This section reports on a search for the biaxial strain in the (001) plane at which PbTe (rock salt) attains a density of 9.01 g/cm³, with a tolerance of 0.03 g/cm³. All runs use LDA in CP2K. It should be noted that results can be obtained only at -2, -1, 0, +1 and +2 %.

The initial run was made at 0 % and produced 8.67 g/cm³.

It is established that stretching a crystal usually lowers its density. Given that the value so far is too low, the next setting to examine is -1 %, and its result is 8.84 g/cm³.

A linear estimate from the last two results places the target at about -2.0 %. The run was made at -2 %, the closest setting available, and yielded 9.01 g/cm³.

The tolerance is met, and the search is accordingly closed.